Among 14 crystals of the Cu3Au type that contain silver, one with a bulk modulus of 47 GPa (tolerance 5 GPa) is sought. Candidates are calculated one by one using PBEsol in VASP 6.6.1.

Table of volumes per atom for all candidates, taken from earlier calculations:

```
candidate  volume per atom (Å³)
KAg3                      20.98
FeAg3                     15.73
Ag3Sn                     18.16
Ag3Pd                     16.03
Ag3Pt                     16.08
InAg3                     17.74
Fe3Ag                     12.58
Ag3Ir                     15.84
AgAu3                     16.85
Li3Ag                     16.17
Al3Ag                     16.41
Ag3Rh                     15.78
CaAg3                     19.78
Ag3Hg                     17.62
```

Among crystals of the Cu3Au type that contain silver, a larger volume per atom has mostly gone with a lower bulk modulus in earlier results, and the search uses this to choose the next candidate. Starting with Ag3Ir, the calculated bulk modulus is 165 GPa. The result is too high. KAg3, with a larger volume per atom (20.98 Å³), follows and gives 45 GPa. This is the crystal that was looked for, and the search ends.